The aim is to find the biaxial strain in the (10-10) plane at which Ti (P6/mmm) has a density of 4.64 g/cm³, within 0.01 g/cm³. The runs were made with PBE in the unnamed code. The choice is limited to 0, +1, +2 and +3 %, since these are the only settings at which runs can be made.

Starting at +3 %, the calculation gives 4.46 g/cm³. Here the value is too low, and stretching a crystal usually lowers its density. This points to +2 % as the next setting, which yields 4.52 g/cm³. A linear estimate from the last two results places the target near 0.0 %, so the next run is at 0 %, the closest setting. It gives 4.64 g/cm³. The target, 4.64 g/cm³, is reached within the tolerance, so the search ends.